I want to know at which share of Ga replaced by In the mean nearest-neighbour distance of AlGa2Sb2As (Cm) comes to 2.6014 Å, within 0.0040 Å. To find out, I run MACE-MPA-0 calculations in MACE. I can only run the calculation at the following settings: 0, 25, 50, 75 and 100 %.

The first run, at 0 %, gives 2.5749 Å. My first run used a setting at the end of the range, and its value came out too low. Only settings on one side remain, so I try 25 % next, which gives 2.5894 Å. A straight line through the last two runs reaches the target at about 46 %. The nearest setting available is 50 %, which gives 2.6038 Å. This result lies within the tolerance of the target value, so no further run is needed.